Which share of P replaced by Br gives AlP (zinc blende) a lattice parameter a of 5.536 Å, within 0.003 Å? Runs with PBEsol in VASP settle it. The available settings are 0, 3.7, 6.25 and 12.5 %, and no others can be run.

First run: 6.25 %, result 5.490 Å. Too low. One point gives no direction, so the next run is at 3.7 %, with 5.481 Å. The last step went the wrong way. The next run goes to the other side, at 12.5 %, and gives 5.538 Å. This is within the tolerance of the target, so the search ends.